Calculations with SIESTA at the LDA level are employed to determine the strain along [110] under uniaxial stress at which the minimum direct gap of Sr3Hf2O7 (I4/mmm) equals 3.62 eV within 0.01 eV. Structural relaxation preceded the calculations and was performed with PBE. It should be kept in mind that the available settings are limited to -2.4, -1.2, 0, +1.2 and +2.4 %.

The opening run is made at 0 % and returns 3.71 eV. The result exceeds the target, but one run alone does not reveal which way to move, so a further calculation at -2.4 % follows and gives 3.74 eV.

As the previous step moved away from the target, the search turns to the opposite side, at +1.2 %, where the result is 3.67 eV. Linear estimation from the two most recent results places the target near +3.8 %. The closest setting on offer is +2.4 %, where the result is 3.62 eV. This value is within the tolerance of the target, so no further runs were needed, and the search was complete after four runs.

The following table gathers all of the runs just described, kept in their original sequence.

```
strain (%)	minimum direct gap (eV)
0	3.71
-2.4	3.74
1.2	3.67
2.4	3.62
```